To find the biaxial strain in the (001) plane that gives Sn (I4_1/amd) a maximum zone-centre phonon frequency without LO shift of 117.0 cm⁻¹ within 2.0 cm⁻¹, I ran PBEsol calculations in GPAW. The available settings for runs are 0, +1.5, +3 and +4.5 %, and no others.

The first run, at 0 %, gives 133.7 cm⁻¹. With the first run at the limit of the range giving a value that was too high, every remaining setting lies on one side of it. Next in line was +3 %, which gave 111.9 cm⁻¹. The results at 0 % and +3 % bracket the target. At +1.5 %, between them, the value is 122.9 cm⁻¹. Between the neighbouring settings +1.5 % and +3 %, the result crosses 117.0 cm⁻¹, but neither one is within the tolerance. So no available setting meets the target. The closest result is 111.9 cm⁻¹, from +3 %. Linear interpolation puts 117.0 cm⁻¹ at about +2.3 %.